Screening crystals of space group R3m that contain carbon for a chosen elastic constant C44

Our goal is to find, among 10 crystals of space group R3m that contain carbon, a crystal with an elastic constant C44 of 48 GPa, to within 5 GPa. The elastic constant C44 is calculated with PET-OMat-S in UPET, one candidate at a time.

From earlier calculations, we already know the formation energy of each candidate:

```
candidate  formation energy (eV/atom)
Si8GeC                         0.1942
NbInCS                        -0.1198
Si6GeC7                       -0.1647
TiNbMoC2                      -0.5288
Ta4Nb3C7                      -0.5922
WMoC                          -0.0565
GdB3C3                        -0.1208
ZrMoSiC                       -0.3850
VGaC2                          0.4053
HfNb4C2N3                     -0.9384
```

To choose the next candidate, we lean on earlier results for crystals of space group R3m that contain carbon, which show that those with a higher formation energy mostly have a lower elastic constant C44.

We begin with Si6GeC7. The calculation gives 152 GPa.

The result exceeds the target, so a higher formation energy is needed. VGaC2 has 0.4053 eV/atom and gives 38 GPa.

If we draw a straight line through the last two points, the target sits near a formation energy of 0.3553 eV/atom. The nearest remaining candidate is Si8GeC, at 0.1942 eV/atom, which gives 56 GPa.

Let's take stock after three runs. Going by the results so far and the rule we used to steer the search, the crystal we want should have a formation energy between 0.1942 eV/atom and 0.4053 eV/atom. None of the candidates we haven't tried yet falls in that window, so the search ends here without a match. The closest we got was Si8GeC, at 56 GPa.